### Screening crystals that contain manganese by maximum zone-centre phonon frequency without LO shift

We search among 10 crystals that contain manganese for one with a maximum zone-centre phonon frequency without LO shift of 177.4 cm⁻¹ within 6.0 cm⁻¹, computing one candidate at a time with r2SCAN in GPAW 26.7.0. For each candidate, the volume per atom is known from earlier calculations. The table lists these values.

| candidate | structure | volume per atom (Å³) |
|---|---|---|
| MnRu | CsCl type | 13.5 |
| MnCo | WC type | 10.2 |
| MnFe | WC type | 10.2 |
| MnAlCu2 | Heusler | 13.0 |
| MnCo2Si | Heusler | 11.0 |
| MnAlAu2 | Heusler | 16.3 |
| MgMnTeSe | Pmm2 | 29.2 |
| MnAuSb | half-Heusler | 22.2 |
| MnCo | CsCl type | 11.5 |
| MnPtSb | half-Heusler | 20.0 |

Among crystals that contain manganese, a larger volume per atom has mostly gone together with a lower maximum zone-centre phonon frequency without LO shift in earlier results, and the search makes use of this.

Candidate one is MnFe, which yields 244.0 cm⁻¹. Since the result is too high, we go to a larger volume per atom: MnAlAu2, at 16.3 Å³, gives 206.9 cm⁻¹. From a linear estimate through the last two points, the target lies at a volume per atom of about 21.2 Å³. MnAuSb, at 22.2 Å³, comes closest and returns 140.7 cm⁻¹. A linear estimate from the last two results places the target near a volume per atom of 18.9 Å³. We take MnPtSb, the closest remaining candidate at 20.0 Å³, and obtain 176.5 cm⁻¹. The calculation for MnPtSb gives 176.5 cm⁻¹, which lies within the tolerance. The search ends after four runs.